**Finding a target transverse speed of sound among crystals of the CsCl type**

Using CHGNet 0.3.0 in the chgnet package, we calculate the transverse speed of sound of 14 crystals of the CsCl type one at a time until one reaches 2.4 km/s, within 0.1 km/s. The table lists the volume per atom of every candidate, taken from earlier calculations.

```
candidate  volume per atom (Å³)
LiPb                       22.6
HfV                        17.9
HfRu                       17.1
ZrZn                       18.6
AlIr                       13.7
YAu                        23.6
VMn                        11.9
YMg                        27.5
AlRh                       13.6
ScRu                       16.6
HfCo                       15.8
VFe                        12.0
AlCo                       11.6
CoGe                       12.2
```

The choice follows a trend seen in earlier results for crystals of the CsCl type. Those with a larger volume per atom mostly have a lower transverse speed of sound.

1. We start with ZrZn, whose transverse speed of sound comes out at 1.1 km/s.
2. Since the value lies below the target, we move to a smaller volume per atom and take AlCo, at 11.6 Å³. It yields 3.0 km/s.
3. We fit a straight line to the last two results and read off a volume per atom of about 13.8 Å³. Next is AlIr, whose volume per atom of 13.7 Å³ is closest. It gives 2.1 km/s.
4. A linear estimate from the last two results points to a volume per atom of about 13.0 Å³. We take AlRh, at 13.6 Å³ the closest remaining candidate, and obtain 2.4 km/s.

The result lies within the tolerance of the target, which makes this the crystal we seek.